## Identifying a crystal of suitable maximum gap near the Fermi level among boron-doped crystals that contain oxygen

To find a maximum gap near the Fermi level of 4.923 eV within 0.200 eV among 13 boron-doped crystals that contain oxygen, the candidates are calculated one by one with PBEsol in VASP 6.6.1. The distance to the site's neighbours of the candidates, as obtained in earlier calculations, is summarised in the following table.

| candidate | crystal structure | defect | mean distance to neighbours (Å) |
|---|---|---|---|
| ScZnInO4 | R3m | B-doped, cell of 28 atoms | 1.5062 |
| Mg2GeO4 | spinel | B-doped, cell of 56 atoms | 1.5366 |
| CO2 | P3_121 | B-doped, cell of 27 atoms | 1.4596 |
| Si2N2O | Cmc2_1 | B-doped, cell of 30 atoms | 1.5542 |
| SiO2 | P1 | B-doped, cell of 24 atoms | 1.4631 |
| GeO2 | P3_121 | B-doped, cell of 27 atoms | 1.4740 |
| Si3GeO8 | C2 | B-doped, cell of 24 atoms | 1.4583 |
| Si3SnO8 | Cmmm | B-doped, cell of 24 atoms | 1.8145 |
| MgZnO2 | Amm2 | B-doped, cell of 24 atoms | 1.9724 |
| Mg2ZnO3 | P-3m1 | B-doped, cell of 24 atoms | 2.0096 |
| Si2GeSnO8 | P1 | B-doped, cell of 24 atoms | 1.4600 |
| CaMgC2O6 | R-3 | B-doped, cell of 40 atoms | 1.3649 |
| HfSi2SnO8 | I-4m2 | B-doped, cell of 36 atoms | 1.4940 |

Among boron-doped crystals that contain oxygen, a larger distance to the site's neighbours mostly goes with a smaller value of maximum gap near the Fermi level, according to earlier results. The search makes use of this. For B-doped CO2, the first candidate, the calculation gives 6.223 eV. The result lies above the target. The search therefore moves to B-doped Si2N2O, whose distance to the site's neighbours is larger at 1.5542 Å, and obtains 4.803 eV. This crystal fulfils the condition, which concludes the search.